Screening crystals of space group P1 for a chosen volume per atom

The target is a volume per atom of 28.110 Å³, within 0.200 Å³. The candidates are 10 crystals of space group P1. Each run uses rev-vdW-DF2 in VASP on one candidate. The mean atomic mass is known for all candidates. The table lists it.

```
candidate   mean atomic mass (u)
H2SeO3                      21.5
Re2S4Cl5                    61.6
Si2Sb2TeS5                  58.8
GeSnSe2S2                   68.9
Sn4SeS3                     81.2
Sn8Se5S3                    90.0
AlIn2Se3                    82.3
P8Se11O                     56.6
P8Se11S                     57.4
AlIn3Se4                    85.9
```

For crystals of space group P1, earlier results link mean atomic mass and volume per atom. A higher value of one mostly comes with a higher value of the other. The choice of candidates follows this.

1. A first calculation for GeSnSe2S2 yields a volume per atom of 27.538 Å³.
2. This is below the target. The next crystal is AlIn2Se3, whose mean atomic mass of 82.3 u is higher. It gives 28.185 Å³.

The target of 28.110 Å³ is reached within the tolerance. This crystal is the answer, found after two runs.